The task was to identify which of 13 crystals of space group I-4m2 has a volume per atom of 21.68 Å³ within 0.90 Å³. The volume per atom was computed successively for individual candidates with PBEsol in SIESTA. The known values of the mean atomic mass for the candidates are given in the following table.

| candidate | mean atomic mass (u) |
|---|---|
| TiSi2C3 | 23 |
| HfNbO4 | 56 |
| Si2Sn | 58 |
| In2BAsP2 | 63 |
| RbNaCuBr4 | 70 |
| Hf2SiGeO8 | 49 |
| WSi2SnO8 | 41 |
| RbCa2AsSe | 64 |
| NbWMo2Si8 | 58 |
| AlGa2As3 | 65 |
| In3As2P | 88 |
| GaGeBiS4 | 69 |
| AlGa2P3 | 43 |

Earlier results for crystals of space group I-4m2 show that those with a higher mean atomic mass mostly have a larger volume per atom. This trend was used to guide the choice among the candidates.

For HfNbO4, the first candidate, the calculation yields 13.48 Å³. As the result falls short of the target, we turned to a crystal with a higher mean atomic mass, namely RbNaCuBr4 (70 u), which yields 34.69 Å³. Fitting a straight line to the last two points, the target corresponds to a mean atomic mass near 61 u. In2BAsP2, at 63 u, is the nearest candidate left and yields 21.26 Å³. The target is met by In2BAsP2, which gives 21.26 Å³.